The aim was to find the share of Si replaced by C for which the mean nearest-neighbour distance of Si (diamond) equals 1.956 Å within 0.030 Å. All runs used PBEsol in GPAW. Calculations are available only at the following settings: 0, 25, 50, 75 and 100 %.

We began at 75 %, which yields 1.685 Å.

This lies below the target. A second run at 50 %, needed to determine the direction of change, yields 1.890 Å.

The previous change moved the value toward the target without reaching it. Proceeding further, to 0 %, yields 2.356 Å.

The runs at 0 % and 50 % enclose the target, and the next run, at 25 %, gives 2.053 Å.

The search ends without a setting that meets the tolerance. The target of 1.956 Å falls between the results obtained at 25 % and 50 %, which are adjacent among the available settings. The nearest value, 1.890 Å, belongs to 50 %. A straight line between the two results would reach the target at about 40 %.